We search 12 films that contain silicon for an ionisation energy of 5.0 eV, within 0.1 eV, calculating one candidate at a time with HSE06@PBE in GPAW 26.7.0. The structures used here had been relaxed with r2SCAN in a previous step. The table below lists the band gap of each candidate from earlier calculations.

| candidate | crystal structure | film | band gap (eV) |
|---|---|---|---|
| Si2Ge2H(0001) | – | 13 Å, H-capped, H at the surface | 1.29 |
| MgSiN2(010) | Pna2_1 | 16.2 Å | 4.37 |
| Si3N4(0001) | P6_3/m | 4.4 Å | 2.70 |
| MgSiO3(0001) | R-3 | 4.6 Å | 4.67 |
| Si2N2O(110) | Cmc2_1 | 18.9 Å | 5.29 |
| Si4GeSn(11-20) | P3m1 | 8.1 Å, H-capped | 1.79 |
| Y2Si2O7(010) | P2_1/c | 16.2 Å | 5.90 |
| SiO2(0001) | P3_221 | 12.7 Å | 5.80 |
| Si3Sn(100) | Pmn2_1 | 8.1 Å, H-capped | 1.74 |
| SiGe2(101) | I4_1/amd | 11.6 Å, H-capped | 1.62 |
| Si2Ge2Cl(0001) | – | 13 Å, H-capped, Cl at the surface | 1.12 |
| SiGe3(11-20) | R3m | 4.0 Å, H-capped | 2.78 |

The choice is guided by earlier results for films that contain silicon, in which a larger band gap mostly coincides with a higher ionisation energy.

For the first candidate, Si2Ge2H(0001), the ionisation energy comes out as 4.6 eV. The value is too low, so we turn to Si4GeSn(11-20), whose band gap is larger at 1.79 eV. Its result is 5.0 eV. With a result inside the tolerance, this is the crystal sought, found after two runs.